We asked at which biaxial strain in the (001) plane the volume per atom of HfSi2SnO8 (I-4m2) reaches 10.92 Å³, to within 0.03 Å³, and answered this with PBE calculations in GPAW 26.7.0. The setting can take only the values -3.6, -2.4, -1.2 and 0 %, and no other values were available for the calculations.

The first run, at 0 %, gives 11.10 Å³. Our value is too high. We know that stretching a crystal usually gives it more volume, so the next setting to try is -2.4 %, and it yields 10.75 Å³.

A straight line through the last two runs reaches the target at about -1.2 %. The nearest available setting is -1.2 %, which gives 10.92 Å³. That result lies within the tolerance, so the search stops after three runs.